The question is which biaxial strain in the (001) plane brings the mean nearest-neighbour distance of Ti2SnPb3O9 (P4mm) to 2.0354 Å, within 0.0010 Å. Each run uses r2SCAN in VASP 6.6.1. Only the settings -2.4, -1.6, -0.8 and 0 % are available for runs.

Run one: 0 %, with 2.0562 Å. It is known that stretching a crystal usually moves its atoms apart. With the current value too high, the next setting is -0.8 %, giving 2.0450 Å. A straight line through the last two runs reaches the target at about -1.49 %. The nearest available setting, -1.6 %, gives 2.0359 Å. That is close enough to 2.0354 Å, within tolerance, so no further run is made.